## Finding the biaxial strain in the (001) plane at which ZrO2 (P4_2/nmc) reaches the wanted birefringence

At what biaxial strain in the (001) plane does the birefringence of ZrO2 (P4_2/nmc) come to -0.12, within 0.01? The runs below, done with PBE in VASP, answer this. Keep in mind that we can run it at -1.5, 0, +1.5 and +3 %, and at no other setting.

The first run, at 0 %, gave -0.16. That is too low, and from one run alone it isn't clear which way to go, so the second run was at +1.5 %. It gave -0.19. The linear estimate from the two latest runs is about -2.0 %. At -1.5 %, the nearest setting available, the result was -0.12. This result is close enough to -0.12, so no further runs are needed. The search took three runs in total.

Here are all the runs described above, in the order I made them.

| strain (%) | birefringence, extraordinary less ordinary index |
|---|---|
| 0 | -0.16 |
| 1.5 | -0.19 |
| -1.5 | -0.12 |